The question addressed was which of 11 crystals of space group R3m would have an isotopically pure lattice thermal conductivity at 300 K of 37.6 W/(m K) with a tolerance of 1.0 W/(m K). Calculations with PET-OMAD-S in UPET were performed on one candidate at a time.

For each candidate, the transverse speed of sound obtained in earlier calculations is listed in the table that follows.

| candidate | transverse speed of sound (km/s) |
|---|---|
| AlGa3InAs5 | 2.5 |
| GaAlP2 | 3.5 |
| Ga2In5Sb7 | 1.9 |
| AlGa3InN5 | 3.9 |
| AlIn4P5 | 2.7 |
| Zn2TeS | 2.2 |
| AlGa3InP5 | 3.2 |
| Ga2In5N7 | 2.9 |
| AlGa3InSb5 | 2.1 |
| Ga3In2Sb5 | 2.0 |
| AlIn4As5 | 2.2 |

For crystals of space group R3m, previous results indicated that the transverse speed of sound and the isotopically pure lattice thermal conductivity at 300 K mostly rose together, those with a higher transverse speed of sound having a higher isotopically pure lattice thermal conductivity at 300 K. This informed the selection.

1. The first calculation, for Ga2In5N7, yielded 44.5 W/(m K).
2. The value lay above the target, so the search moved to a lower transverse speed of sound. For AlGa3InAs5, with 2.5 km/s, the calculation gave 14.9 W/(m K).
3. A linear estimate based on the last two results gave a transverse speed of sound of about 2.8 km/s. The candidate AlIn4P5, with 2.7 km/s, was closest and resulted in 28.9 W/(m K).

The search ended without a match. The results so far, together with the rule that guided the search, placed the transverse speed of sound of the wanted crystal between 2.7 km/s and 2.9 km/s, but none of the untried candidates had a transverse speed of sound in that range. The closest result was that of Ga2In5N7, at 44.5 W/(m K).